Using GPAW 26.7.0 with PBEsol, we calculate the minimum direct gap of 12 crystals of space group Cmc2_1 one at a time, until one reaches 0.54 eV within 0.07 eV.

Earlier calculations provide the volume per atom of every candidate, which we collect here.

```
candidate	volume per atom (Å³)
Ti2N2O	16.290
Mg2CdSe2S	25.522
ScTaO4	12.631
GePbO2	15.927
Ag2SiTe3	29.269
GaB2As3	16.216
K2S3	25.876
ZnGeO2	11.531
Cs2Te3	42.320
Ba2YInSe5	29.009
Na2Se3	23.656
Rb2S3	29.209
```

For crystals of space group Cmc2_1, earlier results suggest a simple trend: the volume per atom and the minimum direct gap tend to move in opposite directions, so a larger volume per atom mostly means a smaller minimum direct gap. We let this trend guide the search.

We start the search with Rb2S3 and obtain 1.33 eV. We are above the target, and a crystal with a larger volume per atom comes next: Cs2Te3, at 42.320 Å³. Its result is 0.52 eV. The result lies within the tolerance, which makes this the crystal sought. No further candidates need to be checked.